We look for the share of Si replaced by Sn at which Si3GeO8 (P2/m) has a lattice parameter c of 9.115 Å. A deviation of up to 0.040 Å is accepted. Each run is a PBEsol calculation with the unnamed code. Runs can be done at 0, 33.3, 66.7 and 100 % and nowhere else. Any answer has to come from one of these settings.

Starting point: 33.3 %. This gives 8.833 Å.

The value is below the target. To find the direction, a second run is made at 0 %. The result is 8.520 Å.

A linear estimate from the last two points puts the target near 63 %. We run 66.7 %, the closest setting. It gives 9.101 Å.

This matches 9.115 Å within the tolerance. No further runs are needed.